### What pressure gives TiSiGe (P2) the lattice parameter b we are after

The aim here is to find the pressure at which TiSiGe (P2) has a lattice parameter b of 8.36 Å, give or take 0.01 Å, using calculations with PET-OMat-S in UPET. The calculations can only be run at a fixed set of settings, however: 0, 4, 8 and 12 GPa.

At 0 GPa, the starting point, the result is 8.47 Å.

At this point the value is too high. It is well established that pressure usually shortens the lattice parameters, so 4 GPa is the sensible next step. It gives 8.36 Å.

That is within the tolerance, so the search stops here.